Here the question is which of 12 crystals of space group Imm2 reaches a formation energy of -1.29 eV/atom, give or take 0.07 eV/atom. The formation energy is computed for one candidate at a time, with SevenNet-0 in SevenNet. For each candidate, the volume per atom is available from earlier calculations:

| candidate | volume per atom (Å³) |
|---|---|
| AlGa3InP5 | 21.838 |
| VNiPt | 13.052 |
| NaLaSn2O6 | 13.316 |
| TiTaNbN3 | 10.548 |
| Ga3As2P | 22.689 |
| Cd3Te2Se | 34.162 |
| LaYAl2O6 | 10.815 |
| Ga3SbAsP | 24.372 |
| AlGa3InN5 | 12.282 |
| AlGa3InAs5 | 24.835 |
| Ti4WCN4 | 9.794 |
| AlGa4PN4 | 13.274 |

Earlier results for crystals of space group Imm2 show that those with a larger volume per atom mostly have a higher formation energy, and we use this to guide the choice.

First, VNiPt is calculated, with a result of -0.44 eV/atom.

Because the last result is too high, the next choice is Ti4WCN4, a crystal with a smaller volume per atom (9.794 Å³). It gives -1.30 eV/atom.

The result is within the tolerance, so this is the crystal we were looking for.